At which pressure does CrN (I4/mmm) have a lattice parameter a of 2.8741 Å, within 0.0020 Å? To find out, we run MACE-MPA-0 calculations in MACE 0.3.16 at several settings. Calculations are available only at 0, 2.5, 5 and 10 GPa, so the answer has to be chosen from among these settings.

At 2.5 GPa, the first run gives a value of 2.8878 Å.

As the value we have is too high, we use the fact that pressure usually shortens the lattice parameters to decide where to go next. This points to 10 GPa, for which the calculation gives 2.8558 Å.

Drawing a straight line through the last two results, we expect the target near 5.7 GPa. We therefore run at 5 GPa, the closest available setting, and obtain 2.8755 Å.

This is within the tolerance, so the search ends here after three runs.